We look for the shear strain between [1-100] and [11-20] at which Al4C3 (R-3m) has a minimum direct gap of 1.825 eV, within 0.006 eV, using PBEsol calculations in SIESTA. The geometries come from an earlier relaxation with HSE06. Calculations are available only at the following settings: 0, +1.2, +2.4 and +3.6 %.

We start at 0 % and obtain 1.903 eV. Starting at an extreme setting gave a value above the target. The remaining candidates therefore all lie on one side, and +2.4 % is tried next. The result is 1.827 eV. The search is complete, since the result now meets the target of 1.825 eV within the tolerance. It used two runs.